**Selection of films that contain cadmium by ionisation energy**

Among 13 films that contain cadmium, one is sought whose ionisation energy lies within 0.04 eV of 5.48 eV. Candidates are calculated one after the other, using PBEsol in GPAW.

The table lists the band gap of each candidate, taken from earlier calculations.

| candidate | crystal structure | film | band gap (eV) |
|---|---|---|---|
| MgCdTe2(11-20) | R3m | 9.2 Å | 1.9 |
| Cd2PCl(11-20) | R3m | 6.5 Å | 1.5 |
| Cd5Te4Se(010) | R3m | 9.1 Å | 1.4 |
| Cd2TeS(11-20) | – | 8 Å, Te at the surface | 1.8 |
| CdPbSe2(100) | Pmn2_1 | 8.1 Å | 1.2 |
| Cd3HgTe4(010) | Cm | 9.2 Å | 1.4 |
| CdPb2SeS2(10-10) | P-3m1 | 10.7 Å | 0.5 |
| CdPbS2(10-10) | R-3m | 5.8 Å | 1.1 |
| ZnCd2S3(100) | C2 | 18.0 Å | 1.5 |
| CdGeAs2(110) | I-42d | 16.8 Å | 0.5 |
| ZnCd2Te3(100) | I-4m2 | 6.7 Å | 1.5 |
| MgZnCd2S4(11-20) | P3m1 | 6.0 Å | 2.3 |
| CdCN2(110) | I-42d | 3.4 Å | 2.5 |

Earlier results for films that contain cadmium show that a larger band gap mostly goes with a higher ionisation energy. This guides the choice of candidates.

The first candidate is CdPbS2(10-10). Its ionisation energy comes out at 5.08 eV. Too low. Cd2TeS(11-20) is chosen next for its larger band gap of 1.8 eV. The result is 5.66 eV. Too high. Cd2PCl(11-20) is chosen next for its smaller band gap of 1.5 eV. The result is 5.49 eV. This is within tolerance. The search ends with Cd2PCl(11-20), at 5.49 eV, after three runs.